The search covers 12 crystals of space group P6_3/mmc. Sought: a density of 9.12 g/cm³ within 0.40 g/cm³, calculated with PET-OMat-S in UPET, one candidate per run. Each candidate's mean atomic mass is already available:

```
candidate  mean atomic mass (u)
MgAgN                      48.7
ScHfSi                     83.8
ReC2                       70.1
HfOs2                     186.3
InAuO2                     85.9
Co                         58.9
Li3Bi                      57.4
CO2                        14.7
ScInO3                     41.6
CsMgBr3                    79.4
BaMnO3                     48.1
Hf4GaN3                   103.2
```

Among crystals of space group P6_3/mmc, those with a higher mean atomic mass have mostly had a higher density in earlier results. The choice follows this trend. For CsMgBr3, calculated first, the result is 3.75 g/cm³. Being below the target, this result points to a crystal with a higher mean atomic mass. Hf4GaN3, whose mean atomic mass is 103.2 u, gives 12.57 g/cm³. From a linear estimate the target lies at a mean atomic mass of about 93.9 u. InAuO2, with 85.9 u, comes nearest of those left and gives 9.27 g/cm³. The target was 9.12 g/cm³, and this crystal meets it. Search stopped after three runs.